# Finding the biaxial strain in its plane that gives GeTe (single layer) a chosen ionisation energy

Using r2SCAN in VASP, we look for the biaxial strain in its plane at which GeTe (single layer) has an ionisation energy of 4.609 eV, give or take 0.020 eV. Runs are limited to -1, 0, +1 and +2 %, and no other setting can be chosen.

The search begins with a run at 0 %, which gives 4.328 eV.

That falls short of the target. To learn which way to move, we run a second calculation at +2 % and obtain 4.620 eV.

That is close enough to 4.609 eV to fall within the tolerance, and the search stops after two runs.